I used PET-MAD-S 1.6 in UPET 0.3.1 to find which of 13 crystals that contain tantalum reaches a shear modulus of 87 GPa. The tolerance was 5 GPa, and each run covered one candidate.

I looked up the volume per atom for each candidate in earlier calculations. The table below lists them.

```
candidate   structure  volume per atom (Å³)
TaNb4N5          I4/m                  10.9
Ta3Mo           Fm-3m                  17.4
Ta3NbC2          P3m1                  13.9
TiTaAl2          Amm2                  16.3
Zr4HfTa2N7       C2/m                  11.6
TaWMo2C4        P-6m2                  12.3
TaMo5N6          C2/m                  10.1
TaRuCN         P4/mmm                  10.4
TaRe2Mo          P2/m                  15.6
TaNbC2           P321                  12.2
TiTa2VSi8          Cm                  14.0
TaWMoSi6         Fmm2                  13.6
TaVSi            P3m1                  15.6
```

Earlier results tell us something about crystals that contain tantalum. When the volume per atom is larger, the shear modulus is mostly lower. I relied on that.

I started with TaWMoSi6, which gives 160 GPa. Too high, so I picked Ta3Mo, whose volume per atom is larger at 17.4 Å³. Its result is 55 GPa. A straight line through the last two points suggests a volume per atom of about 16.2 Å³. So I took TiTaAl2, at 16.3 Å³, the closest remaining match. That gives 45 GPa. TiTaAl2 took the result further from the target. That shows the volume per atom is only a rough guide. Since the value fell short of the target, Ta3NbC2 was chosen for its smaller volume per atom of 13.9 Å³. The result was 107 GPa. From the last two runs, a linear estimate gives a volume per atom of roughly 14.7 Å³. TiTa2VSi8 has 14.0 Å³, the nearest of those left. The result is 88 GPa. That settles it, after five runs in total.